Calculations with GFN1-xTB in tblite, one candidate at a time, should find which of 12 crystals that contain phosphorus has a Debye temperature of 255.40 K within 10.00 K. The table below lists the mean atomic mass of each candidate, which is already known:

| candidate | mean atomic mass (u) |
|---|---|
| Al3Ga2InP6 (P31m) | 43.4 |
| Al4In4P7N (Cm) | 49.9 |
| Al5GaAsP5 (Pmm2) | 36.2 |
| Al7AsP6 (Cm) | 32.1 |
| In5As2P3 (I-4m2) | 81.7 |
| Al3As2P (P3m1) | 43.6 |
| AlB3P4 (P-4m2) | 22.9 |
| In5AsP3N (Imm2) | 75.6 |
| Al7As5P2 (R3m) | 44.7 |
| Al5P4N (R3m) | 27.3 |
| Ga5As4P (I-4) | 67.9 |
| AlIn5As2P4 (P3m1) | 72.9 |

The choice follows a trend from earlier results for crystals that contain phosphorus: those with a higher mean atomic mass mostly have a lower Debye temperature. The search starts with In5As2P3, whose Debye temperature comes out as 220.63 K. The result lies below the target. We therefore turn to In5AsP3N, whose mean atomic mass of 75.6 u is lower, and obtain 234.88 K. A straight line through the last two results puts the target at a mean atomic mass of about 66.8 u. Among the crystals left, Ga5As4P comes nearest with 67.9 u, and it gives 291.40 K. A linear estimate from the last two results points to a mean atomic mass near 72.8 u. The closest remaining candidate is AlIn5As2P4 (72.9 u), which yields 244.22 K. The search ends here without a match. The results so far, together with the rule that guides the search, place the wanted crystal at a mean atomic mass between 67.9 u and 72.9 u, but none of the untried candidates falls in that range. The closest result is that of AlIn5As2P4, at 244.22 K.